Which of the crystals that contain carbon meets a target density

Here we search 10 crystals that contain carbon for a density of 8.580 g/cm³, to within 0.200 g/cm³. Each candidate is calculated in turn with WC, using Quantum ESPRESSO 7.5. The mean atomic mass of each candidate is already known and is listed below.

```json
[
  {"candidate": "SiGeC4N8", "structure": "P-43m", "mean atomic mass (u)": 19},
  {"candidate": "TaVCN", "structure": "P-6m2", "mean atomic mass (u)": 64},
  {"candidate": "Ti3AlC", "structure": "Pm-3m", "mean atomic mass (u)": 37},
  {"candidate": "Zr3TaC4", "structure": "Pm-3m", "mean atomic mass (u)": 63},
  {"candidate": "ZrWC", "structure": "P3m1", "mean atomic mass (u)": 96},
  {"candidate": "TiC", "structure": "P6_3/mmc", "mean atomic mass (u)": 30},
  {"candidate": "Sc3PbC", "structure": "Pm-3m", "mean atomic mass (u)": 71},
  {"candidate": "NbWSiC", "structure": "P3m1", "mean atomic mass (u)": 79},
  {"candidate": "LaNi2B2C", "structure": "I4/mmm", "mean atomic mass (u)": 48},
  {"candidate": "YNiC2", "structure": "Amm2", "mean atomic mass (u)": 43}
]
```

For crystals that contain carbon, earlier data suggest the mean atomic mass and the density mostly rise together: a higher mean atomic mass usually means a higher density. This steers the search.

1. The first candidate is TaVCN, with a density of 9.275 g/cm³.
2. That is too high, so a crystal with a lower mean atomic mass is next: Zr3TaC4, whose mean atomic mass is 63 u. It gives 8.489 g/cm³.

This is the crystal we were looking for, found after two runs.